Question for this entry: which of the 8 crystals that contain germanium reaches a minimum direct gap of 2.262 eV (within 0.060 eV)? Each candidate gets its own LAK calculation in VASP.

The mean nearest-neighbour distance for every candidate is known from previous runs. Here they are:

| candidate | mean nearest-neighbour distance (Å) |
|---|---|
| HfSi2GeO8 (I-4m2) | 1.692 |
| ZrGeO4 (R-3m) | 2.108 |
| SiGeO4 (P-6m2) | 1.635 |
| Cs3AuGe4 (Pmmn) | 3.008 |
| Ti2SiGeO8 (Imm2) | 1.845 |
| HfGe2SnO8 (Cmm2) | 1.941 |
| GeSe2 (I-42d) | 2.395 |
| Si3Ge2Sn (P3m1) | 2.456 |

For crystals that contain germanium, earlier results suggest that when the mean nearest-neighbour distance is larger, the minimum direct gap is mostly smaller. That guides my next pick.

For Ti2SiGeO8, the first candidate, the result is 2.080 eV. Too low. I moved to HfSi2GeO8, whose mean nearest-neighbour distance is smaller (1.692 Å), and got 2.262 eV. That matches 2.262 eV within tolerance, so I have my crystal.